Selection by density of states near the Fermi level among crystals of space group Cmmm

This entry records a search among 14 crystals of space group Cmmm for one with a density of states near the Fermi level of 0.774 states/eV per atom, to within 0.010 states/eV per atom. Candidates are calculated one after another using revPBE in SIESTA 5.4.2. Earlier calculations provide the mean nearest-neighbour distance for every candidate, as given in the following table.

```
candidate  mean nearest-neighbour distance (Å)
NbMo                                     2.792
LiY2MgNi                                 2.827
WMo                                      2.757
NbWO4                                    2.015
TaNbO4                                   2.038
TiWO4                                    1.998
TaWO4                                    2.016
Y2MgNiAu                                 2.855
TaMo                                     2.772
TaNb                                     2.883
HfWO4                                    2.054
TiSi                                     2.647
NbW                                      2.812
Zr2InNiAu                                2.723
```

Among crystals of space group Cmmm, a larger mean nearest-neighbour distance has in earlier results mostly gone with a higher density of states near the Fermi level, and the selection is made accordingly.

Starting with WMo, the result was 0.532 states/eV per atom. The value lies below the target. The next calculation was for TaNb, which has a larger mean nearest-neighbour distance (2.883 Å), and the result was 1.446 states/eV per atom. Drawing a straight line through the previous two results pointed to a mean nearest-neighbour distance of about 2.790 Å. Among those left, NbMo (2.792 Å) was closest. Its result was 0.645 states/eV per atom. A linear estimate from the last two results placed the target at a mean nearest-neighbour distance of about 2.807 Å. The nearest candidate left was NbW (2.812 Å), which gave 0.688 states/eV per atom. As the value is too low, the search moved to a larger mean nearest-neighbour distance, choosing Y2MgNiAu (2.855 Å). The calculation gave 0.779 states/eV per atom. The result matches the target of 0.774 states/eV per atom, so this is the crystal that was looked for. The search took five runs.